### Finding the strain along [100] under uniaxial stress at which Ba2TaBiO6 (C2/m) reaches a target band gap

The goal is a band gap of 3.49 eV for Ba2TaBiO6 (C2/m), within 0.01 eV, by adjusting the strain along [100] under uniaxial stress. The runs below were done with HSE06 in VASP. All structures used here come from an earlier relaxation with PBEsol. Only the following settings can be run: -1, 0, +1 and +2 %.

The first run, at -1 %, gives 3.40 eV. At an end of the range, the first value was too low. There is nothing further out to try, so the search steps inward to 0 %, where the value is 3.44 eV.

A linear estimate based on the last two runs suggests +1.3 %. The closest setting is +1 %, and the calculation there gives 3.49 eV. This result is close enough to 3.49 eV, and the search ends after three runs.